The task is to find, among 9 crystals of space group Imm2, one with a minimum direct gap of 0.382 eV (within 0.050 eV). Candidates are calculated one by one using revTPSS in VASP. Before the calculations, each structure was relaxed with r2SCAN.

The table below gives the mean atomic mass of each candidate, which is known beforehand.

```
candidate	mean atomic mass (u)
AlGa2SbAs2	73.0
Cd2HgTe3	134.7
Al2GaAs2P	50.8
Mg2Zn3O5	32.5
In3AsP2	80.2
GaInBN3	39.6
SnPb2Te2Se	144.5
Sc3AlInN5	34.7
AlGa2Sb2As	80.8
```

In earlier results for crystals of space group Imm2, the minimum direct gap was mostly smaller where the mean atomic mass was higher. This helps decide which candidate to try.

The search opens with AlGa2SbAs2, whose minimum direct gap is 0.595 eV.

That is too high, so next is a crystal with a higher mean atomic mass. This is AlGa2Sb2As, at 80.8 u, and it gives 0.314 eV.

By a linear estimate, the target needs a mean atomic mass of about 78.9 u. Among the remaining crystals, In3AsP2 is closest at 80.2 u. Its result is 0.364 eV.

This crystal meets the target, and we stop.